This search goes through 12 crystals of three elements to find one whose minimum direct gap is 1.18 eV, within 0.10 eV. Candidates are run one at a time with MS2 in GPAW. All structures were first relaxed with PBEsol and then used as they were. Each candidate's mean atomic mass is known in advance. The values are:

| candidate | structure | mean atomic mass (u) |
|---|---|---|
| AlIn3N4 | P-43m | 53.43 |
| ZnCd2Te3 | I-4m2 | 112.17 |
| RbTlBr4 | P2_1/c | 101.58 |
| NbInO4 | P-4m2 | 45.29 |
| Al5C3N | P6_3/mmc | 20.55 |
| NaLaSe2 | R-3m | 79.96 |
| Tl3IBr2 | P-6m2 | 149.97 |
| ScInN2 | P4/mmm | 46.95 |
| NaRhO2 | R-3m | 39.47 |
| MgZn2S3 | I-4m2 | 41.87 |
| Al2GaN3 | Cm | 27.62 |
| CsSbF6 | R-3 | 46.08 |

Earlier results for crystals of three elements show that those with a higher mean atomic mass mostly have a smaller minimum direct gap. This guides which candidate to try next.

For the first candidate, MgZn2S3, the calculation gives 2.95 eV.

The target lies below this result, so the search continues with NaLaSe2, which has a higher mean atomic mass of 79.96 u. It yields 2.91 eV.

The result is above the target. We move to a crystal with a higher mean atomic mass, ZnCd2Te3 at 112.17 u, and obtain 1.11 eV.

Its result is within the tolerance, so the search stops here with this crystal as the answer.